I wanted to know at which thickness of a film with (0001) faces the band gap of AlGaO3 (R-3) would come to 3.73 eV, within 0.02 eV. This was worked out with PBEsol calculations in Quantum ESPRESSO. Runs were possible only at the settings 4.4, 8.8, 13.3 and 17.7 Å, so the calculations were limited to these values.

The first setting tried was 13.3 Å, and the result was 3.77 eV. The value was above the target. Since one run could not show the direction, a second run was made at 4.4 Å, which gave 2.85 eV.

The target lay between the results at 4.4 Å and 13.3 Å, so the next run was at 8.8 Å, between the two. It gave 3.72 eV. Since this lay within the tolerance, no further runs were needed, and three runs had been made in total.

Every calculation mentioned so far is shown in the table below, listed in the order in which it was run.

| thickness (Å) | band gap (eV) |
|---|---|
| 13.3 | 3.77 |
| 4.4 | 2.85 |
| 8.8 | 3.72 |